The task is to find the pressure for which the mean nearest-neighbour distance of Mg2IBr3 (P3m1) equals 2.676 Å, allowing 0.002 Å. Runs are done with PBE+D3(BJ) in GPAW 26.7.0. The available settings are 0, 1, 2 and 3 GPa. No runs are possible between or beyond them.

First run at 0 GPa: 2.723 Å. 1 GPa next, because the value is too high and pressure usually brings the atoms closer together. Result: 2.705 Å. From a linear estimate the target lies at about 2.6 GPa. The run at 3 GPa, as near as is available, gives 2.676 Å. That meets the target of 2.676 Å within tolerance. No further runs needed.